Distance to the site's neighbours of CdS (wurtzite) tuned by share of Cd replaced by Sb

Calculations with CHGNet 0.3.0+D3(BJ) in the chgnet package were used to find the share of Cd replaced by Sb that brought the distance to the site's neighbours of CdS (wurtzite) to 2.6678 Å, within 0.0070 Å. We could run the calculations at 0, 5.56, 12.5 and 25 %, and at no other settings.

The series began at 0 %, with a result of 2.5426 Å.

The first run had used a setting at one end of the range, and its result was too low. Only settings on one side were left, so 12.5 % came next. It gave 2.6629 Å. The result lay within the tolerance, so the search stopped there.